The aim is to locate the thickness of a film with (11-20) faces for which the band gap of MgZnCd2S4 (P3m1) comes to 2.78 eV within 0.03 eV, using PBEsol in the unnamed plane-wave code. We can run the calculation at 4, 6, 8 and 10 Å and at no other setting.

The first run, at 8 Å, gives 2.23 eV.

That is too low, and since a single run does not show which way to go, a second run was made at 6 Å, giving 2.36 eV.

The direction was right, but the step was too small. Going further, to 4 Å, yields 2.78 eV.

The result is within the tolerance, which ends the search after three runs.